Goal: a shear modulus of 34.5 GPa, within 3.0 GPa, among 12 crystals of space group Pm-3m that contain oxygen. The shear modulus comes from SevenNet-l3i5 calculations in SevenNet 0.13.0, one candidate at a time.

Below, the candidates are listed with their mean nearest-neighbour distance, taken from earlier calculations.

```
candidate	mean nearest-neighbour distance (Å)
La3InO	2.77
CeZr3O8	2.25
Ca3SnO	2.63
Sr3PbO	2.83
La3GaO	2.73
ZnCu3O4	2.13
La3SnO	2.74
Fe3NiO4	2.18
Zn3CdO4	2.24
Ba3PbO	3.01
Mg3ZnO4	2.14
Ca3PbO	2.64
```

For crystals of space group Pm-3m that contain oxygen, earlier results suggest that a larger mean nearest-neighbour distance mostly goes with a lower shear modulus, and the choice of candidates follows this. I start with Sr3PbO, which gives 19.7 GPa. The result is below the target. I turn to a crystal with a smaller mean nearest-neighbour distance, Ca3PbO (2.64 Å), which gives 33.2 GPa. That matches the target of 34.5 GPa, and the search stops after two runs.